Which of 11 crystals that contain cadmium has a bulk modulus of 44 GPa, within 1 GPa? To answer this, we calculated the bulk modulus of the candidates one at a time, with PET-MAD-S 1.6 in UPET 0.3.1. The volume per atom of each candidate is known from earlier calculations and is listed in the table below.

```
candidate,volume per atom (Å³)
ZnCd2Te3 (Cm),32.854
CdAg5Sn2 (Pmm2),19.425
CaCd2P2 (P-3m1),22.439
Cd4Te3Se (P-43m),33.615
Mg3Zn2Cd4Se9 (Cm),26.515
Cd4Te2SeS (P3m1),30.947
MgCdHgTe3 (P3m1),34.824
Mg2Cd2HgSe5 (P3m1),28.057
BeCd2 (Amm2),19.027
ZnCd3Te3Se (R3m),31.855
CsLaCdN2 (Cmc2_1),21.281
```

Among crystals that contain cadmium, a larger volume per atom has generally gone together with a lower bulk modulus in earlier results, so the search was steered accordingly. We began with Cd4Te3Se and obtained a bulk modulus of 40 GPa. That was lower than wanted, so the search continued with Cd4Te2SeS, which has a smaller volume per atom at 30.947 Å³. Its result was 44 GPa. This is the crystal that was sought, so the search ended here after two runs.